The task is to find a crystal with a band gap of 1.18 eV, within 0.20 eV. There are 13 crystals that contain scandium to choose from. We calculate them one by one with G0W0@PBE in VASP 6.6.1. We did not relax the structures again. They had been relaxed with PBE before. The known values of the mean atomic mass are these:

| candidate | structure | mean atomic mass (u) |
|---|---|---|
| Sc3BePS4 | P-43m | 33.68 |
| LaScO3 | P3m1 | 46.37 |
| Sc2AlInN4 | P2/m | 35.97 |
| BaSc2Si2 | P4mm | 56.68 |
| Sc3GaIn2N6 | R3 | 43.19 |
| Sc2SiGeO7 | Cm | 27.51 |
| Sc3GaN4 | P4/mmm | 32.58 |
| ScInCu2O4 | P-3m1 | 43.86 |
| ScAl2InN4 | P3m1 | 33.72 |
| ScGaO3 | R32 | 32.54 |
| ScGaSi2O7 | C2 | 25.71 |
| Sc2Si2O7 | C2/m | 23.46 |
| ScGaO3 | R3c | 32.54 |

We choose the next candidate with a rule from earlier results. For crystals that contain scandium, the band gap is mostly smaller when the mean atomic mass is higher.

We begin with Sc3GaIn2N6 and obtain 2.20 eV. The value is above the target. Next comes LaScO3, whose mean atomic mass is higher at 46.37 u. The result is 5.35 eV. Against the rule of thumb, LaScO3 takes us away from the target. The mean atomic mass is not the only factor. The search continues. To bring the value down, you take BaSc2Si2, with a higher mean atomic mass (56.68 u), and obtain 1.23 eV. This crystal meets the target of 1.18 eV. The search ends after three runs.